**GaAl3N4 (Cm): setting the minimum direct gap by changing the biaxial strain in the (001) plane**

For GaAl3N4 (Cm), the biaxial strain in the (001) plane is changed until the minimum direct gap is 3.575 eV, within 0.006 eV. All runs are done with PBE in CP2K. Relaxation of the structures was done earlier, with PBEsol. Only the values -1.5, -1, -0.5 and 0 % can be sampled in the calculations.

A first run at -0.5 % yields 3.621 eV. Too high so far. To find the direction, a second run is made at -1 %, giving 3.659 eV.

From a straight line through the last two points, the target lies at about +0.11 %. The run at 0 % gives 3.575 eV. This value is close enough to the target. The search is complete after three runs.

The table below lists all runs in the order in which they were made.

```
strain (%)  minimum direct gap (eV)
-0.5                          3.621
-1                            3.659
0                             3.575
```